Tuning the effective hole mass of SnS2 (single layer) through the biaxial strain in its plane

The effective hole mass of SnS2 (single layer) depends on the biaxial strain in its plane. We look for the biaxial strain in its plane that gives 0.48 mₑ, within 0.01 mₑ. For this we run PBE+D3 calculations in PySCF. The crystal structures were relaxed beforehand with PBEsol. Settings in between cannot be run. The allowed settings are 0, +1, +2 and +4 %.

The first run is at 0 %. It gives 0.43 mₑ. The first run used the setting at one end of the range, and its result was too low. Only settings on one side of it are left. The next run uses +1 %. It gives 0.45 mₑ.

A straight line through the last two runs reaches the target at about +2.5 %. The nearest available setting is +2 %. It gives 0.48 mₑ. This value is close enough to the target. No further runs are needed.